Choice of strain along [010] under uniaxial stress for a target mean nearest-neighbour distance of AlGa5P4N2 (Cm)

Runs with PBEsol in VASP 6.6.1 determine at which strain along [010] under uniaxial stress the mean nearest-neighbour distance of AlGa5P4N2 (Cm) comes to 2.120 Å, within 0.001 Å. Only the settings -3, -2, -1 and 0 % are accessible to the calculations.

The first run, at 0 %, gives 2.130 Å. The value so far is too high. Since stretching a crystal usually moves its atoms apart, the next setting is -1 %, which gives 2.126 Å.

The step was too small. Going further, to -3 %, gives 2.120 Å. The result meets the target of 2.120 Å within tolerance, so the search stops here, after three runs.